The question was at which share of S replaced by Se the density of SnS2 (Fd-3m) reached 5.18 g/cm³, within 0.06 g/cm³. I answered it with calculations using PBE in Quantum ESPRESSO 7.5. The set of settings open to calculation was 0, 25, 62.5, 75 and 100 %, and nothing else.

At 62.5 %, the first result was 5.00 g/cm³. The result fell short of the target, and I did not yet know which way to go, so I ran 0 % next to find out. It gave 4.13 g/cm³.

The last two runs, joined by a straight line, pointed to about 75 %. The closest setting I could use was 75 %, and it gave 5.15 g/cm³. That matched the target of 5.18 g/cm³ within the tolerance, so I stopped.

The table below lists every run from above, in the order it was made.

```
share replaced (%),density (g/cm³)
62.5,5.00
0,4.13
75,5.15
```